This section asks one question. What biaxial strain in the (110) plane gives K3As (Fm-3m) a volume per atom of 34.82 Å³, within 0.08 Å³? Runs with PET-OMat-S in UPET settle it. Only the settings -1, 0, +1 and +2 % are available for runs.

First, a run at 0 %. It gives 34.36 Å³.

The current result is too low. Because stretching a crystal usually gives it more volume, the search turned to +2 %, which gave 35.36 Å³.

A straight line through the last two runs reaches the target at about +0.9 %. The nearest available setting is +1 %. It gives 34.86 Å³.

This meets the target of 34.82 Å³ within the tolerance. The search ends after three runs.